**Selecting from crystals that contain indium by target band gap**

The aim is to find, among 12 crystals that contain indium, one with a band gap of 4.23 eV, to within 0.09 eV. The band gap is calculated with r2SCAN in VASP, one candidate at a time. The geometries used were relaxed with PBEsol in advance.

Known values of mean atomic mass for all candidates are as follows.

\begin{tabular}{lrr}
\hline
candidate & structure & mean atomic mass (u) \\
\hline
ScAl2InN4 & Imma & 33.7 \\
Sr2NbInO6 & P4/mmm & 47.9 \\
In4SbAs3 & Amm2 & 100.7 \\
Ga2In2GeTe5 & R3m & 108.0 \\
GaInAsP & Pm & 72.6 \\
In2Ni3Cu3Sb2 & Pmm2 & 84.0 \\
InAuTe2 & P3m1 & 141.7 \\
GaIn6As5N2 & R3m & 82.9 \\
Ga2In3AsP4 & Imm2 & 68.3 \\
Al5InAs4P2 & Pmm2 & 50.9 \\
AlInP2 & R3m & 50.9 \\
ScAl2InO6 & R32 & 31.0 \\
\hline
\end{tabular}

Earlier results suggest that, within crystals that contain indium, the band gap is mostly smaller where the mean atomic mass is higher. This informs the next choice.

Candidate one is Sr2NbInO6: 0.38 eV.

As the value is below the target, ScAl2InO6 is chosen next for its lower mean atomic mass of 31.0 u. It yields 4.18 eV.

The result is close enough to the target, and the search among crystals stops here.